Calculations with PET-OMat-S, run in UPET 0.3.1, are used to find the biaxial strain in the (001) plane that gives Sn2Pb6Te5Se3 (Amm2) a mean nearest-neighbour distance of 3.110 Å within 0.002 Å. Calculations are possible at -0.5, 0, +0.5 and +1 % and at no other settings.

At 0 %, the first calculation yields 3.099 Å.

The value obtained is too low. Physically, stretching a crystal usually moves its atoms apart. The search accordingly proceeds to +1 %, with a result of 3.137 Å.

A linear estimate through the two latest runs gives about +0.29 %. The run at the nearest setting, +0.5 %, yields 3.109 Å.

This agrees with the target of 3.110 Å within the tolerance. The search stops.